To find the thickness of a film with (0001) faces that brings the ionisation energy of SnO2 (P3_221) to 8.889 eV (within 0.020 eV), I ran a series of HSE06@PBE calculations with GPAW. Before these calculations, the structures had been relaxed with a different method, PBE. For this one, runs can be done at 6.4, 8.5, 10.6 and 12.8 Å and nowhere in between.

The run at 12.8 Å is the starting point, and it yields 8.794 eV. Too low on the first try, and that try was already at one end of the range. So the remaining candidates all lie on one side, and the next run uses 8.5 Å, giving 8.936 eV. With the target bracketed by 8.5 Å and 12.8 Å, the next step is 10.6 Å, which gives 8.878 eV. That is within the tolerance, so the search stops here.

For reference, here are all the runs described above, in the order they were made:

| thickness (Å) | ionisation energy (eV) |
|---|---|
| 12.8 | 8.794 |
| 8.5 | 8.936 |
| 10.6 | 8.878 |